**Adjustment of the share of In replaced by Al to reach a chosen lattice parameter b for In2TeSe (single layer)**

This workflow searches for the share of In replaced by Al that brings the lattice parameter b of In2TeSe (single layer) to 21.63 Å (tolerance 0.06 Å). Each run is a PET-MAD-S 1.6 calculation in UPET. No intermediate settings are available, as runs are limited to 0, 33.3, 66.7, 83.3 and 100 %.

The first run, at 33.3 %, gives 21.26 Å. This is too low, and one run does not show which way to go, so a second run is made at 0 %. It gives 21.66 Å. With this value inside the tolerance, the workflow finishes.